**Searching crystals of space group P-6m2 that contain phosphorus for a given elastic constant C11**

Among 9 crystals of space group P-6m2 that contain phosphorus, we look for one with an elastic constant C11 within 10 GPa of 266 GPa. Calculations with LDA in CP2K 2026.2 are run for one candidate at a time. For each candidate the volume per atom is already known from earlier calculations:

| candidate | volume per atom (Å³) |
|---|---|
| AlB3P2N2 | 12.8 |
| GaBP2 | 19.4 |
| GaB3P2N2 | 13.2 |
| B4PN3 | 10.4 |
| Zn2PCl | 19.3 |
| InBPN | 16.7 |
| Ca2PBr | 30.0 |
| Zn2PBr | 21.1 |
| BP | 15.5 |

In crystals of space group P-6m2 that contain phosphorus, as earlier results show, the elastic constant C11 is mostly lower where the volume per atom is larger. This points to which candidate to take.

We begin with AlB3P2N2. Its elastic constant C11 comes out as 376 GPa.

This is too high, so the next candidate should have a larger volume per atom: BP, with 15.5 Å³. It gives 422 GPa.

For BP, the value went the wrong way, contrary to the rule of thumb. The volume per atom clearly does not decide everything, and we go on. To bring the value down, we pick a crystal whose volume per atom is larger: GaBP2, at 19.4 Å³. The result is 266 GPa.

No further crystals need to be checked, since this one is within the tolerance of the target.